# Finding the pressure that gives Hf2SiGeO8 (I-4) the wanted minimum direct gap

For Hf2SiGeO8 (I-4), we search for the pressure that gives a minimum direct gap of 7.715 eV, within 0.010 eV. Each run uses PBE0@PBE in GPAW 26.7.0. A relaxation with PBEsol provides the crystal structures for these calculations. We pick the answer from 0, 3, 6 and 12 GPa, because those are the only settings we can run.

We begin with 0 GPa, which gives 7.487 eV.

Our first run sits at an extreme setting, and its value comes out too low. Only settings on one side remain, so we try 3 GPa next, which gives 7.550 eV.

From the last two runs, a linear estimate gives about 10.9 GPa. The nearest setting we can use is 12 GPa, and it gives 7.717 eV.

With this result inside the tolerance, the search is complete.

Here are all of these runs in one table, in the order we ran them.

```
pressure (GPa)	minimum direct gap (eV)
0	7.487
3	7.550
12	7.717
```